The aim was a lattice parameter a of 3.87 Å for In2Se2S (P3m1), within 0.01 Å, by adjusting the pressure. All runs were r2SCAN+D4 calculations in VASP. Bear in mind that the only settings available for runs are 0, 1.5, 3 and 6 GPa.

The first run, at 0 GPa, gave 3.91 Å. Because pressure usually shortens the lattice parameters, a value that is too high tells you which side of the range to search. I therefore went to 1.5 GPa and got 3.89 Å. A linear estimate from the last two points puts the target at roughly 3.0 GPa, so the next run was at 3 GPa, the closest available setting, giving 3.86 Å. That falls within the tolerance, so no further runs were needed.